What we set out to find was the strain along [11-20] under uniaxial stress that brought the band gap of Mg2ZrTiS6 (R3) to 1.025 eV within 0.008 eV, using optB86b-vdW calculations in VASP. We did not relax the structures in these runs. That had been done beforehand with PBE. Only the settings -3, -2, -1 and 0 % are admissible for the calculations.

Our first try was at -3 %, which came out at 0.906 eV. That first run, at the outermost setting, gave a value that was too low. Nothing lay past it, so we went the other way to -2 %, and the result was 0.967 eV. We drew a straight line through the last two points, which hit the target near -1.0 %. We ran at -1 %, the closest setting we had, and got 1.027 eV. This result was close enough to the target of 1.025 eV, and the search ended after three runs.